The task is to find the biaxial strain in the (100) plane at which the in-plane stress of Cu2ZnSnSe4 (I-42m) reaches -0.43 GPa, within 0.09 GPa. We answer this with PET-OMat-S+D3(BJ) calculations in UPET 0.3.1. Runs can only be done at the following settings: -1.5, -0.75, +0.75 and +1.5 %.

We start at -1.5 % and get -0.97 GPa. A value that is too low has to be corrected, and because more stretching needs more tensile stress, the correction means going to +0.75 %. That run gives 0.44 GPa.

Fitting a straight line to the last two points gives about -0.64 %. The closest setting we can use is -0.75 %, with a result of -0.48 GPa. This is within the tolerance of the target, so the search stops here.